The task was to determine the biaxial strain in the (001) plane that brings the density of LiMg2Pt (Heusler) to 6.505 g/cm³ within 0.005 g/cm³. I used PET-OMAD-S in UPET for this. The calculations can only be carried out at -1, -0.5, 0, +0.5 and +1 %, so the answer is limited to these settings.

The first run, at 0 %, gave 6.468 g/cm³. It is known that stretching a crystal usually lowers its density. As the value was too low, the next run used −0.5 %, and the result was 6.491 g/cm³. The last two runs, joined by a straight line, suggest about −0.80 %. At −1 %, the nearest setting available, the result was 6.514 g/cm³. The target of 6.505 g/cm³ falls between the results for the neighbouring settings −1 % and −0.5 %. Since neither result is within the tolerance, no setting qualifies. The best available is −1 %, with 6.514 g/cm³, and a linear estimate between the two results gives about −0.80 %.

Below is a table of all the runs mentioned, kept in their original order.

```
strain (%)  density (g/cm³)
0                     6.468
−0.5                  6.491
−1                    6.514
```